Runs with PBEsol in VASP were used to locate the share of Sb replaced by Bi at which the density of V3Sb2 (R-3m) equals 10.3 g/cm³ to within 0.1 g/cm³. Only 0, 25, 50, 75 and 100 % are available as settings for the runs.

A first calculation at 0 % returns 7.6 g/cm³. The first result, taken at the outermost setting, was under the target. The search can only move one way from there, so 50 % followed, giving 9.1 g/cm³. From the last two runs, a linear estimate lands at about 90 %. At 100 %, the closest setting available, the result is 10.2 g/cm³. That result is within the tolerance of the target, which ends the search.

The table below lists every run from the steps above in chronological order.

| share replaced (%) | density (g/cm³) |
|---|---|
| 0 | 7.6 |
| 50 | 9.1 |
| 100 | 10.2 |